Target: a volume per atom of 15.2 Å³ ± 0.1 Å³ for NiPdGe2 (Pmn2_1), by adjusting the biaxial strain in the (001) plane. Calculations: PBE, VASP 6.6.1. Settings available for runs: 0, +1.2, +2.4 and +3.6 %. Intermediate values are not covered.

At +1.2 %, the calculation gives 15.4 Å³. The value so far is too high. Since stretching a crystal usually gives it more volume, the next setting is 0 %, which gives 15.2 Å³. The result lies within the tolerance, and the search ends after two runs.